The share of Se replaced by S at which GaIn3Se4 (Pm) attains a prescribed formation energy

This search seeks the share of Se replaced by S for which the formation energy of GaIn3Se4 (Pm) equals -0.5487 eV/atom within 0.0060 eV/atom. All runs are PET-OMat-S+D3(BJ) calculations in UPET. Only the settings 0, 25, 50, 75 and 100 % are available for calculation.

Starting at 75 %, the result is -0.5830 eV/atom.

The value is too low. The direction is not yet known, so a further run is made at 50 %. It yields -0.5501 eV/atom. The deviation from -0.5487 eV/atom is within the tolerance. In total, the search took two runs.